This search looks for a crystal with a minimum direct gap of 3.055 eV, within 0.100 eV, among 14 crystals that contain aluminium. The minimum direct gap is calculated with PBEsol in Quantum ESPRESSO 7.5, one candidate at a time.

Each candidate has a volume per atom from earlier calculations. These values are collected in the following table.

```
candidate	structure	volume per atom (Å³)
ScAlInAs3	Imm2	26.2
LaScAl2O6	R3	10.4
InAlSb2	Pmc2_1	31.6
ScAl2InO6	P-3m1	10.6
AlGaIn2N4	R3m	13.1
AlInP2	F-43m	22.8
Y3Al2InN6	P31m	14.8
Sc2AlN3	P3m1	12.9
SrLaTiAlO6	F-43m	11.2
AlGa6InN8	P-42m	11.7
Al2BAs3	Imm2	19.5
LaTiAlSnO6	F-43m	11.3
Y2ScAlO6	P4/mmm	11.2
Sc2Al2GaP5	Imm2	22.1
```

Earlier results cover crystals that contain aluminium. They show that a larger volume per atom mostly comes with a smaller minimum direct gap. The workflow uses this to pick candidates. Candidate one is ScAlInAs3. It yields 1.115 eV. Since the value is too low, the next crystal needs a smaller volume per atom. Y3Al2InN6 has a volume per atom of 14.8 Å³. Its calculated value is 1.316 eV. The value falls short of the target. A crystal with a smaller volume per atom is chosen next: ScAl2InO6, at 10.6 Å³. It gives 3.113 eV. This crystal is the one that was looked for. The search ends here.